Which pressure brings the volume per atom of Co2CuBiO4 (C2/m) to 10.9 Å³ within 0.1 Å³? PBEsol runs in the unnamed plane-wave code decide it. Choice of setting is restricted to 0, 5, 10, 15 and 20 GPa.

Beginning at 0 GPa: 11.2 Å³. The value is too high. Since pressure lowers the volume per atom, the next setting is 10 GPa, which gives 10.6 Å³. A straight line through the last two runs reaches the target near 5.0 GPa. The nearest available setting is 5 GPa, which gives 10.9 Å³. That meets the target of 10.9 Å³ within tolerance after three runs. Search complete.

The runs are collected in the table below, earliest first.

```
pressure (GPa),volume per atom (Å³)
0,11.2
10,10.6
5,10.9
```